The task was to identify, among 10 crystals that contain germanium, a crystal with a minimum direct gap of 3.133 eV ± 0.100 eV. I calculated candidates one by one using RPBE in VASP 6.6.1. Structural relaxation was done separately, with r2SCAN, before these runs. The table below lists the mean atomic mass of each candidate, which was already known.

```
candidate	structure	mean atomic mass (u)
GeO2	P6_222	34.9
GeSnO4	I-4m2	42.6
SiGe	wurtzite	50.4
Mg2SiGeO6	R3	24.5
Mg2GeSnO6	R3	33.6
Mg2HfGeO6	R3	39.6
Mg2TiGeO6	R3	26.5
GeO2	Pccn	34.9
GeO2	P3_221	34.9
Ge3Sn3N8	C2	49.0
```

For crystals that contain germanium, earlier results show that a higher mean atomic mass mostly goes with a smaller minimum direct gap, and I choose the next candidate on that basis. Starting candidate: Ge3Sn3N8, result 0.747 eV. Since the value falls short of the target, I took Mg2GeSnO6, whose mean atomic mass is lower at 33.6 u. The result was 2.854 eV. To bring the value up, I picked Mg2TiGeO6, with a lower mean atomic mass (26.5 u), and got 3.143 eV. That matches the target of 3.133 eV within the tolerance, so this is the crystal I was after.